Here we search 14 crystals of space group P3m1 for a volume per atom of 11.4 Å³, allowing 0.6 Å³. The calculations use PBEsol in VASP and treat one candidate at a time. For every candidate the mean atomic mass is known in advance, as listed below.

```
candidate,mean atomic mass (u)
ZrHf2B2C,80.31
CrMoCN,43.49
Ga8Sb3As4N,77.30
ScAl3Ga2N6,29.12
Al2BAs3,48.26
Co4PtRu2Si2Ge2,75.85
InAgSn,113.80
GaB2P3,30.71
Hg2SbI,162.46
Cd4Hg2Se3S3,98.66
SiPbCO,65.82
YGa7P8,51.55
ZrGeSnC,73.64
GaAsN2,43.16
```

Earlier results for crystals of space group P3m1 show that those with a higher mean atomic mass mostly have a larger volume per atom. We use this to guide the choice of candidates.

The first candidate is GaB2P3, and its volume per atom comes out as 14.1 Å³. This is too high, so we turn to a crystal with a lower mean atomic mass: ScAl3Ga2N6, whose mean atomic mass is 29.12 u. It gives 11.4 Å³. Since this falls within the tolerance, this crystal is the answer, found after two runs.